We look for the pressure that gives In3Ni2 (P-3m1) a lattice parameter c of 5.27 Å, to within 0.01 Å, using PBEsol in GPAW 26.7.0. We can run the calculations only at 0, 3, 6 and 9 GPa.

The run at 6 GPa gives 5.19 Å. We know that pressure usually shortens the lattice parameters. With the value too low, the next setting is 0 GPa, and it returns 5.26 Å. This is within the tolerance, so the search stops here.